**Finding the pressure that gives BN (wurtzite) a chosen lattice parameter a**

At what pressure does the lattice parameter a of BN (wurtzite) reach 2.5520 Å, to within 0.0009 Å? We answer this with calculations using PBE in ABINIT. We can carry out runs at 0, 2, 4 and 8 GPa and at no other settings.

We begin at 8 GPa and obtain 2.5350 Å. So far the value is too low. Physics gives a clear hint here: pressure usually shortens the lattice parameters. Following that hint, we move to 4 GPa and obtain 2.5436 Å. The last two points, joined by a straight line, reach the target at about 0.1 GPa. At 0 GPa, the nearest setting, the result is 2.5526 Å. The search is finished, since this value is close enough to 2.5520 Å. It took three runs.